This search covers 13 crystals of three elements. The target effective electron mass is 0.27 mₑ, within 0.02 mₑ. Candidates are calculated one after the other with rev-vdW-DF2 in Quantum ESPRESSO.

Known values of band gap from earlier calculations are given in the table for each candidate.

```
candidate,structure,band gap (eV)
Al2SeS,R3m,1.3
Ge3SnI8,P3m1,1.6
CdPbBr4,P2/m,2.6
MgGe3O4,Amm2,1.3
AlB3N4,Pm,2.7
ZnSnO2,Cmc2_1,0.7
Ge3Te2Se,P3m1,0.6
SrPbF4,P4/nmm,4.2
Mo2Se3S,Imm2,0.8
Ge2Bi2Te5,P-3m1,0.6
AlBN2,Pmma,2.4
Cd3Br4Cl2,P-1,2.6
Si3SnO6,R3,1.6
```

For crystals of three elements, earlier results link band gap and effective electron mass. A larger band gap mostly comes with a larger effective electron mass. The choice below follows this. The search starts with Ge3SnI8. Result: 0.30 mₑ. Above the target. Next candidate: Al2SeS, with a smaller band gap of 1.3 eV. Result: 0.47 mₑ. Al2SeS moved the value away from the target, against the rule of thumb. The band gap alone does not decide the result. The search continues. A value that is too high calls for a smaller band gap, so Ge3Te2Se, whose band gap is 0.6 eV, is calculated next, giving 0.28 mₑ. The result is within the tolerance. This crystal is the answer. The search took three runs.